Among 9 single layers, we look for one that reaches an in-plane Young's modulus of 68.85 N/m, within 2.00 N/m, calculating each candidate with PBEsol in VASP 6.6.1.

Earlier calculations give the mean nearest-neighbour distance of each candidate, as the following table lists.

| candidate | mean nearest-neighbour distance (Å) |
|---|---|
| FeI2 | 2.7666 |
| Hf3Se2S4 | 2.5494 |
| InSbTe3 | 2.9606 |
| ZrHf2Se6 | 2.6545 |
| CrGaS2Br2 | 2.4303 |
| ZnAl2O4 | 1.7960 |
| ZnSnBr6 | 2.6042 |
| In2SeS | 2.5798 |
| HfTi2Se6 | 2.5590 |

Among single layers, a larger mean nearest-neighbour distance mostly goes with a lower in-plane Young's modulus, as earlier results show. The search uses this to choose its candidates.

Starting with Hf3Se2S4, we find an in-plane Young's modulus of 77.15 N/m. The result lies above the target. We therefore turn to ZrHf2Se6, whose mean nearest-neighbour distance of 2.6545 Å is larger, and obtain 68.07 N/m. That matches the target of 68.85 N/m, and the search stops after two runs.